Target: a volume per atom of 18.720 Å³ for Li5CdAg6Sn4 (Fmm2), within 0.009 Å³. The setting to vary is the strain along [001] under uniaxial stress. All runs use PBE in VASP. Settings are fixed in advance. They are -3, -2, -1 and 0 %, and runs are possible at these only.

First run: at 0 %, the value is 18.904 Å³. The value so far is too high. It is known that stretching a crystal usually gives it more volume. The next setting is therefore −1 %. It gives 18.840 Å³. The last two runs suggest, on a straight line, a setting of about −2.9 %. The nearest available one is −3 %. At −3 %, the value is 18.716 Å³. The target is met. The search ends here, after three runs.